The aim is to identify, from 10 crystals of space group P3m1 that contain antimony, a crystal whose maximum zone-centre phonon frequency without LO shift equals 157 cm⁻¹ with a tolerance of 10 cm⁻¹. Candidates are calculated one after another with PET-OMat-S in UPET.

The table below lists the previously known mean atomic mass of each candidate.

<table>
<tr><th>candidate</th><th>mean atomic mass (u)</th></tr>
<tr><td>Al6SbAs5</td><td>55</td></tr>
<tr><td>Al4GaInSb6</td><td>85</td></tr>
<tr><td>Al6Sb3As2P</td><td>59</td></tr>
<tr><td>AlGaInSb3</td><td>96</td></tr>
<tr><td>InAu2Sb3</td><td>146</td></tr>
<tr><td>CuAuBiSb</td><td>148</td></tr>
<tr><td>InBSbP</td><td>70</td></tr>
<tr><td>CuSbSe2</td><td>86</td></tr>
<tr><td>In6SbAs4P</td><td>95</td></tr>
<tr><td>Mn3Co2PtSb3</td><td>94</td></tr>
</table>

For crystals of space group P3m1 that contain antimony, earlier data suggest that the maximum zone-centre phonon frequency without LO shift is mostly lower where the mean atomic mass is higher, which is used to direct the search. InBSbP is calculated first and gives 757 cm⁻¹. Since the result lies above the target, the next candidate should have a higher mean atomic mass. The choice is InAu2Sb3 (146 u), giving 159 cm⁻¹. As this matches the target within the tolerance, the crystal sought has been found and the search terminates.